Calculations with MS2 in VASP 6.6.1 are carried out at several settings of pressure in order to determine where the minimum direct gap of In4SeS5 (C2) reaches 0.99 eV, within 0.02 eV. The crystal structures used in these calculations had previously been relaxed with PBE. The set of admissible settings is restricted to 0, 1, 2 and 4 GPa.

At 0 GPa, the starting point, the calculation returns 0.59 eV.
With the first run placed at the limit of the range and its value below the target, the choice of direction is fixed. The workflow proceeds to 2 GPa, for which the result is 0.79 eV.
From the last two points, a linear estimate puts the target at roughly 4.0 GPa. Using 4 GPa, the nearest available setting, the calculation gives 0.98 eV.
As this lies within the tolerance, the search terminates here.